Among 11 crystals that contain tin, we search for one whose effective hole mass equals 0.590 mₑ to within 0.060 mₑ. Each candidate is calculated in turn with PBE in GPAW. As a starting point, the following table gives the minimum direct gap of each candidate, taken from earlier calculations.

| candidate | structure | minimum direct gap (eV) |
|---|---|---|
| GeSnC2 | P3m1 | 1.321 |
| SnTeO4 | Cmmm | 1.743 |
| ZrTiSn2O6 | P4mm | 2.403 |
| RbSnF3 | cubic perovskite | 1.706 |
| Zr2HfSnO8 | Amm2 | 2.835 |
| SrMg2SnH8 | P-3m1 | 1.888 |
| Hf2NiPtSn2 | R3m | 1.101 |
| MgSnO3 | R32 | 2.310 |
| Ge2SnTe2Se | P3m1 | 0.544 |
| HfSnO4 | I4_1md | 2.122 |
| Li2ZnSnSe4 | I-4 | 1.499 |

Earlier results give a useful pointer here: among crystals that contain tin, those with a larger minimum direct gap tend, in most cases, to have a larger effective hole mass as well.

Starting with Hf2NiPtSn2, we obtain an effective hole mass of 0.514 mₑ.

As the value is too low, the next candidate should have a larger minimum direct gap. For GeSnC2, with 1.321 eV, the calculation gives 0.338 mₑ.

Contrary to the expected tendency, GeSnC2 lies further from the target. The minimum direct gap alone does not decide the outcome, and we continue. As the value is too low, the next candidate should have a larger minimum direct gap. For Li2ZnSnSe4, with 1.499 eV, the calculation gives 0.431 mₑ.

Drawing a straight line through the two most recent results, the target corresponds to a minimum direct gap of roughly 1.803 eV. Of the candidates left, SnTeO4 (1.743 eV) is nearest, and its result is 0.622 mₑ.

Since this result falls within the tolerance, this is the crystal that was sought, found after four runs.